Among 10 bromine-doped crystals that contain sulfur, one with a change in volume per atom of 1.98 %, within 0.03 %, is sought. The change in volume per atom is obtained with PET-OMAD-S in UPET 0.3.1, one candidate per run.

Earlier calculations give the distance to the site's neighbours for every candidate, as shown in the following table.

| candidate | crystal structure | defect | mean distance to neighbours (Å) |
|---|---|---|---|
| Zn2SeS | P-4m2 | Br-doped, cell of 32 atoms | 2.65 |
| Pt3Bi2S2 | I2_13 | Br-doped, cell of 28 atoms | 2.55 |
| ZnHgS2 | P6_3mc | Br-doped, cell of 32 atoms | 2.78 |
| Cd4Te3S | Pmm2 | Br-doped, cell of 32 atoms | 2.96 |
| CdZnS2 | P3m1 | Br-doped, cell of 36 atoms | 2.74 |
| Cu3AsS4 | Pmn2_1 | Br-doped, cell of 32 atoms | 2.59 |
| Ta4SeS | P4mm | Br-doped, cell of 24 atoms | 2.83 |
| CdS | wurtzite | Br-doped, cell of 36 atoms | 2.83 |
| LaMo6S8 | R-3 | Br-doped, cell of 30 atoms | 2.65 |
| ZnS | zinc blende | Br-doped, cell of 32 atoms | 2.61 |

Earlier results for bromine-doped crystals that contain sulfur show that those with a larger distance to the site's neighbours mostly have a larger change in volume per atom. This guides the choice of the next candidate. For the first candidate, Br-doped Cd4Te3S, the change in volume per atom comes out as 2.30 %. To bring the value down, Br-doped Ta4SeS is calculated next, with a smaller distance to the site's neighbours of 2.83 Å. It yields 3.92 %. The rule of thumb fails for Br-doped Ta4SeS, whose result lies further from the target. The distance to the site's neighbours is thus not decisive on its own, and further candidates are calculated. To bring the value down, Br-doped Pt3Bi2S2 is calculated next, with a smaller distance to the site's neighbours of 2.55 Å. It yields 1.28 %. On a linear estimate, the target corresponds to a distance to the site's neighbours of about 2.62 Å. Among the candidates not yet tried, Br-doped ZnS is closest with 2.61 Å. Its result is 1.96 %. With this result the target of 1.98 % is met, and the search stops after four runs.